One candidate at a time, rVV10 calculations in the unnamed code give the density of 14 crystals that contain iron, until one reaches 5.752 g/cm³ within 0.100 g/cm³. Each candidate's mean atomic mass is available in advance and appears in the table below.

| candidate | structure | mean atomic mass (u) |
|---|---|---|
| FeSe | Cmme | 67 |
| VFeP2S6 | C2 | 36 |
| Mg2FeBr5Cl | P3m1 | 60 |
| FeS | P4/nmm | 44 |
| TiFeTe4 | P2/m | 102 |
| Ga2Fe2Te5 | P-3m1 | 99 |
| MnFeH4O4 | P2/m | 18 |
| ZnFeO2 | P4mm | 38 |
| FeC2S2N2 | P-1 | 25 |
| FeClO | P2/c | 36 |
| TiFeCl6 | R3 | 40 |
| FeSn2C6N6 | P-3 | 30 |
| NbFeTe2Se2 | P-6m2 | 94 |
| Ga2Fe2O5 | P-3m1 | 37 |

Earlier results for crystals that contain iron show that those with a higher mean atomic mass mostly have a higher density. The search uses this to choose the next candidate.

Calculation of NbFeTe2Se2 comes first and gives 6.500 g/cm³.

With the value too high, FeSe follows, with a lower mean atomic mass of 67 u. It yields 5.774 g/cm³.

With this value inside the tolerance, the crystal is the one sought, and the workflow finishes after two runs.